Finding a target maximum zone-centre phonon frequency without LO shift among crystals of space group I-4m2 that contain nitrogen

This search covers 9 crystals of space group I-4m2 that contain nitrogen. The target is a maximum zone-centre phonon frequency without LO shift of 761.7 cm⁻¹, within 10.0 cm⁻¹. We run r2SCAN in VASP for one candidate at a time.

Earlier calculations give the volume per atom of each candidate. The table lists them.

<table>
<tr><th>candidate</th><th>volume per atom (Å³)</th></tr>
<tr><td>Ga3As2N</td><td>18.41</td></tr>
<tr><td>Al3P2N</td><td>16.45</td></tr>
<tr><td>GaB2PN2</td><td>9.64</td></tr>
<tr><td>ScAl2N3</td><td>11.70</td></tr>
<tr><td>Al3As2N</td><td>17.71</td></tr>
<tr><td>In3As2N</td><td>23.49</td></tr>
<tr><td>In3P2N</td><td>21.92</td></tr>
<tr><td>Al3AsN2</td><td>13.65</td></tr>
<tr><td>Ga2InN3</td><td>12.73</td></tr>
</table>

We use a trend from earlier results. In crystals of space group I-4m2 that contain nitrogen, a larger volume per atom usually comes with a lower maximum zone-centre phonon frequency without LO shift.

For In3P2N, the first candidate, the maximum zone-centre phonon frequency without LO shift is 425.9 cm⁻¹.

The result is too low. Next comes a crystal with a smaller volume per atom. We take Ga2InN3 (12.73 Å³) and get 660.7 cm⁻¹.

This is too low. So we pick a crystal with a smaller volume per atom: GaB2PN2, with 9.64 Å³. It gives 943.1 cm⁻¹.

The linear estimate for the volume per atom is about 11.62 Å³. No crystal left matches it exactly. ScAl2N3 comes closest with 11.70 Å³ and gives 764.1 cm⁻¹.

This matches the target of 761.7 cm⁻¹. The search ends here.